# Finding the biaxial strain in the (0001) plane that gives SiGe3 (P3m1) the wanted volume per atom

The aim is to locate the biaxial strain in the (0001) plane for which SiGe3 (P3m1) has a volume per atom of 23.50 Å³, accurate to 0.06 Å³, and UPET calculations at the PET-OMat-S level serve this purpose. It should be kept in mind that the available settings are limited to -1.5, -0.75, 0, +0.75 and +1.5 %.

At 0 %, the initial calculation yields 22.87 Å³. The result so far was too low, and since stretching a crystal usually gives it more volume, the next run used +1.5 %, which gave 23.47 Å³. Since this meets the target of 23.50 Å³ within the tolerance, the search ended here, having required two runs in all.